At what biaxial strain in the (110) plane does the volume per atom of Cr3Si (Pm-3n) come to 10.99 Å³, within 0.03 Å³? I answered this with PBEsol calculations in VASP 6.6.1. Only a fixed set of settings was available for the calculations, namely -2, -1, 0, +1 and +2 %, so the answer has to be one of these.

Starting at +1 % gives a value of 11.27 Å³. It is known that stretching a crystal usually gives it more volume. As the result up to this point was too high, this pointed towards 0 %, which gave 11.12 Å³. The last two runs, joined by a straight line, point to about -0.9 %. At -1 %, the closest setting to that, the value is 10.97 Å³. This is close enough to 10.99 Å³ to meet the tolerance, and so the search ended.

The following table brings together all of the runs, listed in the order they were completed.

\begin{tabular}{lr}
\hline
strain (\%) & volume per atom (Å³) \\
\hline
1 & 11.27 \\
0 & 11.12 \\
-1 & 10.97 \\
\hline
\end{tabular}